At which pressure does the density of In2PI (P3m1) reach 6.554 g/cm³, within 0.040 g/cm³? Calculations with PBE+D3(BJ) in GPAW 26.7.0 answer this. Runs are possible at 0, 1.5, 3, 4.5 and 6 GPa, and not at any setting in between.

At 0 GPa, the first run yields 5.653 g/cm³. It is known that pressure raises the density. As the value obtained so far is too low, the search moves to 3 GPa, and the result there is 6.172 g/cm³.

That step was in the right direction but too small, and the next run is at 4.5 GPa. It yields 6.364 g/cm³. Following a straight line through the last two runs, the target lies near 6.0 GPa. The next run uses 6 GPa, the nearest setting, and gives 6.531 g/cm³. Since this falls within the tolerance, the search is complete after four runs.